The target is a density of 7.804 g/cm³ for ScIn3N4 (Pm-3m), within 0.020 g/cm³. The setting to vary is the biaxial strain in the (001) plane. Each run uses MACE-MPA-0+D3(BJ) in MACE. Only the following settings can be computed: -4.5, -3, -1.5 and 0 %.

First run: at 0 %, the value is 7.474 g/cm³.
The value so far is too low. We know that stretching a crystal usually lowers its density. The next setting is therefore -1.5 %. It gives 7.606 g/cm³.
The last step went the right way but not far enough. So the next run is at -3 %, further on. It gives 7.732 g/cm³.
A straight line through the last two runs reaches the target at about -3.9 %. The nearest available setting is -4.5 %. It gives 7.848 g/cm³.
The target 7.804 g/cm³ lies between the results for -4.5 % and -3 %. No setting exists between these two. Neither result is within the tolerance. The best available is -4.5 %, giving 7.848 g/cm³. A line through both results meets the target at roughly -3.9 %.